## Finding a crystal with a set formation energy among crystals of space group P-3m1 that contain iodine

The question was which of 11 crystals of space group P-3m1 that contain iodine has a formation energy of -1.849 eV/atom, within 0.020 eV/atom. We calculated the formation energy for one candidate at a time with r2SCAN in VASP. From earlier calculations we had the following values of mean nearest-neighbour distance for the candidates.

```json
[
  {"candidate": "Cs3Sb2I9", "mean nearest-neighbour distance (Å)": 3.2407},
  {"candidate": "Cs3SnPb2I9", "mean nearest-neighbour distance (Å)": 3.3974},
  {"candidate": "Li6I3N", "mean nearest-neighbour distance (Å)": 2.4785},
  {"candidate": "Sc3C2I", "mean nearest-neighbour distance (Å)": 2.4375},
  {"candidate": "CsRbI2", "mean nearest-neighbour distance (Å)": 3.7658},
  {"candidate": "KTlI2", "mean nearest-neighbour distance (Å)": 3.5439},
  {"candidate": "K2AgI3", "mean nearest-neighbour distance (Å)": 3.3188},
  {"candidate": "Cs3Sn2PbI9", "mean nearest-neighbour distance (Å)": 3.3768},
  {"candidate": "Cs2V2I3Br3", "mean nearest-neighbour distance (Å)": 2.9906},
  {"candidate": "Rb2AgI3", "mean nearest-neighbour distance (Å)": 3.4024},
  {"candidate": "Cs3As2I9", "mean nearest-neighbour distance (Å)": 3.0962}
]
```

The choice followed earlier results for crystals of space group P-3m1 that contain iodine, in which a larger mean nearest-neighbour distance was mostly accompanied by a lower formation energy.

The search began with Cs2V2I3Br3. Its formation energy was -1.562 eV/atom. The value was above the target. We moved to a larger mean nearest-neighbour distance and took Rb2AgI3 (3.4024 Å), which gave -1.309 eV/atom. This went the wrong way for Rb2AgI3, contrary to the rule of thumb. Clearly the mean nearest-neighbour distance did not account for everything, and the search continued. Since the result was too high, we chose CsRbI2, with a larger mean nearest-neighbour distance (3.7658 Å). Its result was -1.848 eV/atom. It was within the tolerance, so this crystal was the one sought and the search stopped.